For GeSb (NiAs type), a volume per atom of 28.580 Å³ is wanted, within 0.200 Å³. The share of Ge replaced by Sn that gives it is found from PET-OMAD-S calculations in UPET 0.3.1. Runs are possible only at 0, 25, 50, 75 and 100 %.

First, 50 % is tried. It gives 26.045 Å³. This result is too low. To find the direction, a second run is needed. At 100 %, it gives 28.474 Å³. This is within the tolerance, and the search ends.